For V2O5 (I4/mmm), the pressure is sought at which the lattice parameter a comes to 4.9780 Å, with a tolerance of 0.0020 Å. The runs are SevenNet-0 calculations performed in SevenNet 0.13.0. Only the settings 0, 4, 8, 12 and 16 GPa are accessible to the calculations.

The initial run is made at 0 GPa and yields 5.0110 Å. The current value is too high. It is known that pressure usually shortens the lattice parameters. The search therefore moves to 4 GPa, which yields 4.9900 Å. A linear estimate from the last two runs gives about 6.3 GPa. Since 8 GPa is the nearest available setting, it is used next, yielding 4.9772 Å. This value meets the target of 4.9780 Å within the tolerance, and no further run is needed.

A complete record of the runs described above, in the order in which they were made, is given in the following table.

| pressure (GPa) | a (Å) |
|---|---|
| 0 | 5.0110 |
| 4 | 4.9900 |
| 8 | 4.9772 |